At what thickness of a film with (110) faces does the density of states near the Fermi level of Ni (fcc) reach 1.829 states/eV per atom, to within 0.007 states/eV per atom? This is answered with a series of PBEsol calculations in the unnamed code. Only the settings 3.7, 8.6, 13.5 and 18.4 Å are available for runs in this workflow.

The first run, at 8.6 Å, gives 1.816 states/eV per atom. The result falls short of the target. To establish the direction, a further run is made at 13.5 Å, returning 1.728 states/eV per atom. This moved away from the target. Going in the opposite direction, 3.7 Å gives 1.834 states/eV per atom. As this falls within the tolerance, the search is complete after three runs.